## Volume per atom screening of crystals that contain magnesium against a target value

Which of 11 crystals that contain magnesium has a volume per atom of 18.34 Å³, within 0.80 Å³? To answer this, candidates are calculated one after another using PBEsol in VASP 6.6.1.

For each candidate, the mean atomic mass is available in advance, as follows.

| candidate | mean atomic mass (u) |
|---|---|
| Mg2ZnCdS4 (R-3m) | 44.33 |
| La2MgGe2 (P4/mbm) | 89.48 |
| Mg3CdSi2Ge2N8 (P1) | 31.18 |
| MgZnHgTe3 (Cm) | 112.18 |
| Mg5TeSe2S2 (Cm) | 47.12 |
| Mg2BeCdS4 (Cm) | 37.28 |
| MgZn3Cl8 (P1) | 42.00 |
| Mg3ZnCd4Te5Se3 (Pm) | 91.43 |
| MgZn2Au (Heusler) | 88.01 |
| Mg3ZnSi2Sn2O12 (R3) | 31.19 |
| SrMgAgN (F-43m) | 58.45 |

Among crystals that contain magnesium, a higher mean atomic mass has mostly gone with a larger volume per atom in earlier results. This trend is used to choose which candidate to try.

1. Mg3CdSi2Ge2N8 is taken first, and its volume per atom is 11.53 Å³.
2. This is too low, so a crystal with a higher mean atomic mass comes next: SrMgAgN, whose mean atomic mass is 58.45 u. It gives 18.55 Å³.

That matches the target of 18.34 Å³ to within tolerance, so this crystal is the one sought, found after two runs.